For ZrMo2N3 (Cmc2_1), the share of Mo replaced by W was sought at which the density equals 10.7 g/cm³ to within 0.2 g/cm³, using VASP with r2SCAN. Only the settings 0, 25, 50, 75 and 100 % can be used for the runs.

The first run, at 100 %, gave 12.8 g/cm³.

A value that was too high was obtained with the first run, which used an extreme setting. Settings on one side only are left to be tried. 50 % was run next and yielded 10.6 g/cm³.

The target of 10.7 g/cm³ is thereby met within the tolerance, and the search was stopped.

An exact value of 10.7 g/cm³ would be expected at approximately 52.3 %, by interpolation between the runs.